**Finding a match for a given volume per atom in crystals of space group Cm**

Which of these 15 crystals of space group Cm has a volume per atom of 27.261 Å³, within 0.700 Å³? We calculate the volume per atom one candidate at a time, using SevenNet-l3i5+D3(BJ) in SevenNet. For every candidate, the mean atomic mass is known in advance. It is given below.

| candidate | mean atomic mass (u) |
|---|---|
| Al2GaInN4 | 37 |
| AlGa4InN6 | 42 |
| Ga3In5Te3Se5 | 98 |
| Al3In5As4P4 | 67 |
| W4Se7S | 110 |
| GaInSe2 | 86 |
| Al3InO6 | 29 |
| In6Te2Se3S | 101 |
| Si2GeSn3N8 | 43 |
| AlInS3 | 48 |
| Ga3AlN4 | 37 |
| MgCd3Se2S2 | 73 |
| AlGa3As3P | 61 |
| Mg5Zn3TeSeS6 | 45 |
| InBiTe2S | 122 |

For crystals of space group Cm, earlier results show a trend: those with a higher mean atomic mass mostly have a larger volume per atom. The search uses this.

MgCd3Se2S2 is calculated first and gives 26.147 Å³. Too low. Next is a crystal with a higher mean atomic mass: GaInSe2, at 86 u. It gives 27.059 Å³. This is the crystal in question, and the search is done.